**Search for a target Young's modulus among crystals that contain carbon**

The aim is to find which of 9 crystals that contain carbon has a Young's modulus of 358 GPa, within 10 GPa. The Young's modulus is calculated for one candidate at a time with MACE-MPA-0 in MACE 0.3.16.

For each candidate, the formation energy is already known from earlier calculations and is shown in the table.

| candidate | structure | formation energy (eV/atom) |
|---|---|---|
| Si5SnC2 | Cm | 0.186 |
| Hf3CrC2N2 | P4mm | -1.093 |
| Ta2W2CN3 | Fmm2 | -0.557 |
| Ni2BC | Pmma | 0.249 |
| ZrHf2TiC2N2 | P4/mmm | -1.401 |
| TiMoCN | R3m | -0.780 |
| V4GeSnC4 | Imm2 | 0.317 |
| Si12Sn3C | P3m1 | 0.165 |
| Fe4Co4CN | P4/mmm | 0.073 |

Among crystals that contain carbon, a higher formation energy has mostly gone together with a lower Young's modulus in earlier results, and the choice was made accordingly. Starting with V4GeSnC4, the calculated Young's modulus is 59 GPa. Because the result is too low, Hf3CrC2N2 is calculated next, as its formation energy of -1.093 eV/atom is lower. It gives 357 GPa. With this result the search is complete: this crystal is the one required.